Our task is to locate the share of Sb replaced by As that brings the Debye temperature of Al5Ga3Sb8 (Cm) to 273.04 K, within 3.00 K, by means of PET-OMat-S+D3(BJ) calculations in UPET 0.3.1. The search is restricted to the settings at which runs can be performed, namely 0, 12.5, 62.5 and 75 %.

A first calculation at 62.5 % gives a value of 313.58 K. This is too high. With a single run the direction is not yet known, so a second run is made at 75 %. It gives 328.87 K. A linear estimate from the last two results places the target near 29 %. We therefore run at 12.5 %, the nearest setting available, and obtain 274.16 K. The result is within the tolerance, so the target of 273.04 K is met and no further runs are needed.